**Tuning the volume per atom of ZrTaGe2 (Pmm2) by strain along [010] under uniaxial stress**

For ZrTaGe2 (Pmm2), the strain along [010] under uniaxial stress is sought that gives a volume per atom of 18.303 Å³ to within 0.005 Å³. Each setting is evaluated with PBE in CP2K 2026.2. Because the runs were restricted to -2.4, -1.6, -0.8 and 0 %, intermediate settings are not considered here.

At 0 %, the initial calculation yields 18.392 Å³. Given that stretching a crystal usually gives it more volume, and that the present value is too high, the setting -0.8 % follows. Its result is 18.356 Å³. Although the last step went the right way, it fell short, so the next run is made further on at -1.6 %. It yields 18.323 Å³. According to a linear estimate from the last two runs, the target lies at about -2.08 %. A run at the nearest available setting, -2.4 %, gives 18.300 Å³. That value is acceptable, and the search is complete.